This part asks at which biaxial strain in the (001) plane the density of ReMoO6 (P4/mmm) comes to 5.646 g/cm³, with a tolerance of 0.020 g/cm³. To answer this, calculations were run with r2SCAN in the unnamed code. It should be kept in mind that runs are possible only at -2, -1, 0, +1 and +2 %.

The search starts at 0 %, where the result is 5.873 g/cm³. At this stage the value is too high. Since stretching a crystal usually lowers its density, the search moved to +2 %, and the calculation there gave 5.660 g/cm³. This meets the target of 5.646 g/cm³ within the tolerance, and the search ends.